The goal is a minimum direct gap of 5.649 eV for SiO2 (P6_222), within 0.009 eV. We vary the biaxial strain in the (10-10) plane and calculate each setting with PBE+D3(BJ) in VASP. We can run the calculations only at -0.75, 0, +0.75 and +1.5 %.

At 0 %, the first calculation yields 5.780 eV. Since the value is too high and one point gives no direction, we add a run at +0.75 %, which yields 5.720 eV. A straight line through the last two points meets the target at roughly +1.64 %. At +1.5 %, the nearest setting, we get 5.646 eV. This lies within the tolerance, so the search stops here after three runs.